Let's find the strain along [110] under uniaxial stress at which the uniaxial stress of Ta2NbCo9 (P4/mmm) hits 5.203 GPa, within 0.500 GPa. We use VASP with PBE for each run. Keep in mind that runs are possible only at -1.5, -0.75, +0.75 and +1.5 %, and at no other setting.

A first run at -0.75 % gives -2.833 GPa. Here the physics tells us where to go: more stretching needs more tensile stress. Our value is too low, so we step to +0.75 % and get 2.653 GPa. Putting a straight line through the last two results puts the target at roughly +1.45 %. The closest setting is +1.5 %, and there we get 5.133 GPa. That is within the tolerance of the target, so the search ends here.

Every run mentioned so far appears in the table below, earliest first.

```
strain (%),uniaxial stress (GPa)
-0.75,-2.833
0.75,2.653
1.5,5.133
```